Calculations with PBEsol in CP2K 2026.2 are carried out at several values of the biaxial strain in the (0001) plane until the band gap of LuAl2BiO6 (R3) lies within 0.010 eV of 2.865 eV. The calculations start from structures relaxed beforehand with PBE. Runs can be performed only at -2.4, -1.2, 0, +1.2 and +2.4 %.

Starting at +2.4 %, one obtains 2.607 eV. The search began at the end of the range. That first value was too low. So the remaining settings all lie on one side. Next comes +1.2 %, which gives 2.681 eV. The change was in the right direction but too small, and −1.2 %, further along, is tried next, giving 2.809 eV. Linear estimation from the last two runs suggests −2.2 %. Taking the nearest available setting, −2.4 %, one obtains 2.863 eV. This falls within the tolerance of the target, so the search ends.